### Matching a set minimum direct gap across crystals of space group P3m1

This entry searches 10 crystals of space group P3m1 for a minimum direct gap of 3.5 eV. A deviation of 0.1 eV is accepted. Each candidate is calculated in turn with PBEsol in VASP 6.6.1.

Each candidate has a mean nearest-neighbour distance from earlier calculations. These values are collected in the table.

```
candidate,mean nearest-neighbour distance (Å)
Mg3Zn2CdSe6,2.5111
Ga2BP3,2.1557
LiCuBrCl,2.3593
Ti3SnO8,1.8077
Zn3Pb3SeS5,2.4875
Zn4SiGeO8,1.8165
MgZnPbS3,2.6267
Al2InSbP2,2.4311
Y2CdSe4,2.6486
MgZn2S3,2.3371
```

For crystals of space group P3m1, the mean nearest-neighbour distance and the minimum direct gap tend to move in opposite directions. A larger mean nearest-neighbour distance usually means a smaller minimum direct gap. The search uses this pattern.

For Zn4SiGeO8, the first candidate, the minimum direct gap is 1.9 eV.

The result falls short. Next comes Ti3SnO8, with a smaller mean nearest-neighbour distance of 1.8077 Å. The calculation gives 3.5 eV.

This is the crystal sought. The search stops after two runs.